Identifying a crystal with a specified elastic constant C11 among crystals that contain silicon

This section searches 11 crystals that contain silicon for an elastic constant C11 of 326.7 GPa, with a tolerance of 10.0 GPa. The elastic constant C11 of each candidate is computed in turn with tblite at the GFN1-xTB level.

The following table gives the volume per atom of every candidate. These values come from earlier calculations.

```
candidate        volume per atom (Å³)
VSi5C6 (P-4m2)                 11.181
Si4SnC5 (I-4)                  11.587
HfSi3C4 (P3m1)                 12.528
Si3Ge2Sn3 (R3m)                26.450
Si2Ge2Sn (R3m)                 24.672
SiGe (R-3m)                    23.032
Si2Sn (I-4m2)                  25.142
Si7Ge3 (R3m)                   22.573
Si6Ge7Sn (R3)                  23.641
Si4GeC5 (I-4m2)                11.461
Si5CN8 (R-3m)                   8.456
```

Earlier results for crystals that contain silicon show that those with a larger volume per atom mostly have a lower elastic constant C11. This was used to guide the choice.

For the first candidate, Si2Ge2Sn, the result is 105.5 GPa.

The value is under the target. Next is HfSi3C4, whose volume per atom is smaller, at 12.528 Å³. The result is 314.1 GPa.

A straight line through the last two results puts the target at a volume per atom of about 11.794 Å³. Of the crystals left, Si4SnC5 comes nearest, at 11.587 Å³, and gives 326.7 GPa.

Since the result agrees with 326.7 GPa, this crystal is the one that was looked for.